Sought here is the strain along [0001] under uniaxial stress that gives Si3N4 (P6_3/m) a uniaxial stress of 7.27 GPa within 0.70 GPa. The values come from SevenNet-l3i5 in SevenNet. At settings other than -1.6, -0.8, +0.8 and +1.6 %, no runs can be done.

A first calculation at -0.8 % returns -3.76 GPa.

So far the result is too low. Because more stretching needs more tensile stress, the search turns to +1.6 %. The run there gives 7.02 GPa. This falls within the tolerance, so the search for 7.27 GPa ends with two runs.